### Reaching a target volume per atom in NaInO2 (R-3m) by adjusting the biaxial strain in the (0001) plane

We seek the biaxial strain in the (0001) plane at which NaInO2 (R-3m) has a volume per atom of 13.624 Å³, to within 0.030 Å³. The answer comes from SevenNet-l3i5 calculations run in SevenNet 0.13.0. No settings other than 0, +1.2, +2.4 and +3.6 % can be run.

At 0 %, the first calculation gives 12.949 Å³. Because stretching a crystal usually gives it more volume, the search can respond to a value that is too low in a definite way. It continues with +2.4 %. That run gives 13.397 Å³.

Drawing a straight line through the two latest points places the target near +3.6 %. The run is made at +3.6 %, the nearest available setting, and gives 13.623 Å³. With this value the target is reached within the tolerance. The search is complete.